Search for the strain along [001] under uniaxial stress at which HgSnTeSe (Pmm2) reaches a target density

At which strain along [001] under uniaxial stress does the density of HgSnTeSe (Pmm2) reach 7.186 g/cm³, within 0.006 g/cm³? Calculations with MACE-MPA-0 in MACE answer this. No settings other than -3, -2, -1 and 0 % are available for runs.

Starting at 0 % gives 7.063 g/cm³. The value so far is too low. Since stretching a crystal usually lowers its density, the next run uses -2 %, which gives 7.145 g/cm³. A linear estimate through the last two results gives about -3.0 %. Nearest available is -3 %: 7.190 g/cm³. The result is within the tolerance, and the search stops.